The target was a substitution energy of 1.33 eV, with a tolerance of 0.10 eV, and the candidates were 13 point defects in crystals that contain aluminium. Each run used r2SCAN in VASP and covered a single candidate. Before the search, we gathered the distance to the site's neighbours of each candidate from earlier calculations:

| candidate | crystal structure | defect | mean distance to neighbours (Å) |
|---|---|---|---|
| Nb6AlGa | Pm-3 | Zn-doped, cell of 32 atoms | 2.898 |
| Al3AsPN | P3m1 | Si-doped, cell of 24 atoms | 2.358 |
| Al5As3P2 | R3m | Pb-doped, cell of 30 atoms | 2.733 |
| AlIn4Sb4As | R3m | Hg-doped, cell of 30 atoms | 2.780 |
| AlNi | CsCl type | Ti-doped, cell of 32 atoms | 2.607 |
| AlGa5N6 | R3 | C-doped, cell of 48 atoms | 1.961 |
| AlInAsP | Pm | Mg-doped, cell of 24 atoms | 2.521 |
| Al2GaN3 | C222 | S-doped, cell of 24 atoms | 2.259 |
| Sr3AlO | Pm-3m | Cl-doped, cell of 40 atoms | 2.847 |
| Ga3AlN4 | P3m1 | S-doped, cell of 32 atoms | 2.280 |
| AlIn2Sb2As | P3m1 | Cd-doped, cell of 24 atoms | 2.754 |
| Al4GaP5 | Imm2 | Si-doped, cell of 30 atoms | 2.280 |
| AlInSbP | P3m1 | Sn-doped, cell of 36 atoms | 2.708 |

Among point defects in crystals that contain aluminium, earlier results showed that the substitution energy was mostly lower where the distance to the site's neighbours was larger. The search followed this trend.

The search started with Pb-doped Al5As3P2. Its substitution energy was 2.52 eV. Being too high, the result led to the choice of Cl-doped Sr3AlO, a crystal with a larger distance to the site's neighbours of 2.847 Å, which yielded 2.40 eV. The last value exceeded the target, so Zn-doped Nb6AlGa, with its larger distance to the site's neighbours of 2.898 Å, was calculated next, giving 0.92 eV. The search was closed after three runs. Based on what had been computed and on the rule that steered the choice of candidates, a distance to the site's neighbours between 2.847 Å and 2.898 Å was expected for the wanted crystal. No untried candidate fell between those bounds. The result nearest to the goal was 0.92 eV, obtained for Zn-doped Nb6AlGa.